## Setting the band gap of AlBN2 (P3m1) by biaxial strain in the (0001) plane

Target: a band gap of 4.489 eV for AlBN2 (P3m1), within 0.040 eV. Setting: biaxial strain in the (0001) plane. Method: HSE06@PBE in GPAW 26.7.0. The geometries come from an earlier relaxation with PBE. For this, the options are -4.5, -3, -1.5 and 0 %, with nothing outside that list.

Run one is at 0 % and comes out at 5.269 eV. Run one used an extreme setting, and its value was too high. That leaves settings on one side only, and -1.5 % comes next, giving 5.066 eV.

By a linear estimate from the last two points, the target sits at about -5.8 %. The run at -4.5 %, the closest available, gives 4.472 eV. This result is within tolerance, and the search is done.

Below is a summary of all runs, in the same order in which they were carried out.

| strain (%) | band gap (eV) |
|---|---|
| 0 | 5.269 |
| -1.5 | 5.066 |
| -4.5 | 4.472 |